Looking for the biaxial strain in the (0001) plane that gives InAlN2 (R3m) a strain normal to the plane of -1.731 % (within 0.200 %). Using PET-OMAD-S+D3(BJ) in UPET. The available settings are -3, -1.5, +1.5 and +3 %. Nothing in between can be run.

Initial setting -3 %. Got 1.618 %. Value too high at this point. A crystal that is stretched in a plane usually gets thinner across it, so we try +1.5 % next. The run gives -0.838 %. By a straight line through the last two points, the target lies at about +3.1 %. The run at +3 %, the closest setting available, gives -1.747 %. That is within the tolerance. We stop here.